## Screening of crystals of space group I-4 by minimum optical phonon frequency

Which of 10 crystals of space group I-4 has a minimum optical phonon frequency of 273.5 cm⁻¹, within 4.0 cm⁻¹? The minimum optical phonon frequency is calculated with r2SCAN in the unnamed plane-wave code, one candidate at a time. From earlier calculations, the mean nearest-neighbour distance is available for every candidate. These values are tabulated below.

<table>
<tr><th>candidate</th><th>mean nearest-neighbour distance (Å)</th></tr>
<tr><td>LiSiBO4</td><td>1.5705</td></tr>
<tr><td>LiAl2AgSe4</td><td>2.4493</td></tr>
<tr><td>HfSnS4</td><td>2.3994</td></tr>
<tr><td>Ca2SiGeN4</td><td>1.9348</td></tr>
<tr><td>BeCdSi2As4</td><td>2.3582</td></tr>
<tr><td>Zn2SiGeP4</td><td>2.2931</td></tr>
<tr><td>ZnCu2GeTe4</td><td>2.5796</td></tr>
<tr><td>NaCdAgSiS4</td><td>2.3129</td></tr>
<tr><td>In2CuAgS4</td><td>2.3876</td></tr>
<tr><td>ZnCu2GeSe4</td><td>2.4059</td></tr>
</table>

Earlier results for crystals of space group I-4 show that those with a larger mean nearest-neighbour distance mostly have a lower minimum optical phonon frequency. This trend, which holds for crystals of space group I-4, was used to guide the choice.

The search begins with ZnCu2GeTe4, which gives 56.8 cm⁻¹. To raise the value, LiSiBO4 is calculated (mean nearest-neighbour distance 1.5705 Å, smaller): 272.4 cm⁻¹. This matches the target within the tolerance, and the search ends with this crystal.